# Finding a target density of states near the Fermi level within crystals with the Heusler structure

Which of 11 crystals with the Heusler structure has a density of states near the Fermi level of 0.579 states/eV per atom, within 0.020 states/eV per atom? Candidates are calculated one by one with r2SCAN+rVV10 in VASP 6.6.1. Geometries were taken from r2SCAN relaxations done before these calculations.

For all candidates, the mean atomic mass is available beforehand:

```
candidate,mean atomic mass (u)
LiNi2Si,38.1
TiPd2Sn,94.9
InCuAu2,143.1
LiRh2As,71.9
ZrAlCu2,61.3
MgAg2Au,109.3
TiAlNi2,48.1
LiPd2Ge,73.1
LiSc2Pt,73.0
MgInAg2,88.7
V2CrFe,52.4
```

The choice rests on earlier results for crystals with the Heusler structure. There, the density of states near the Fermi level is mostly lower where the mean atomic mass is higher. Starting with InCuAu2 gives 0.253 states/eV per atom. To bring the value up, the next candidate has a lower mean atomic mass: MgInAg2 (88.7 u). It returns 0.198 states/eV per atom. Against the tendency, MgInAg2 landed further from the target. Clearly mean atomic mass alone does not decide. To bring the value up, the next candidate has a lower mean atomic mass: LiNi2Si (38.1 u). It returns 0.567 states/eV per atom. With this result, the crystal sought is identified.